I looked for the shear strain between [0001] and [1-100] that brings the minimum direct gap of GaN (wurtzite) to 1.73 eV, within 0.01 eV, using PBEsol in FLEUR. The structures themselves come from an earlier relaxation with r2SCAN, not with the method used here. Runs are limited to 0, +1.5, +3 and +4.5 %, and no other settings are available.

At 0 %, the first calculation comes out at 1.86 eV.

That first value was too high, and because it came from the setting at the edge of the range, there's just one direction left to try. +3 % came next and gave 1.78 eV.

From the last two runs, a linear estimate gives about +4.9 %. The next run is at +4.5 %, the closest setting available, and it gives 1.73 eV.

This one is inside the tolerance, which ends the search.